# The pressure that gives La3Ti2N3O4 (I-4m2) a chosen lattice parameter c

At which pressure does the lattice parameter c of La3Ti2N3O4 (I-4m2) reach 20.09 Å? A deviation of 0.02 Å is allowed. The runs use LDA in CP2K. The settings at which a calculation may be performed are restricted to 0, 4, 8 and 12 GPa.

The first run is at 0 GPa. It gives 20.48 Å. So far the result was too high. It is known that pressure usually shortens the lattice parameters. That pointed to 8 GPa as the next setting. The run gave 20.21 Å. A straight line through the last two runs reaches the target at about 11.6 GPa. The nearest available setting is 12 GPa. It gives 20.10 Å. The value is close enough to the target. No further runs are needed.

The table shows each run in turn. The first row is the first run made.

```
pressure (GPa)  c (Å)
0               20.48
8               20.21
12              20.10
```